The goal is a mean nearest-neighbour distance of 2.6708 Å for CoCuAu2 (C2/m), with a tolerance of 0.0006 Å. We vary the biaxial strain in the (100) plane and calculate each case with PBEsol in GPAW. Not every setting can be computed. The runs are limited to -1, 0, +1 and +2 %.

At 0 %, the starting point, the value comes out as 2.6671 Å. The result is too low, but one point alone does not show the direction. A second run at +1 % gives 2.6633 Å.

The last two runs define a straight line. It meets the target at about -1.0 %, so we take the nearest setting, -1 %. The result is 2.6707 Å. We are now within the tolerance, and the search is complete.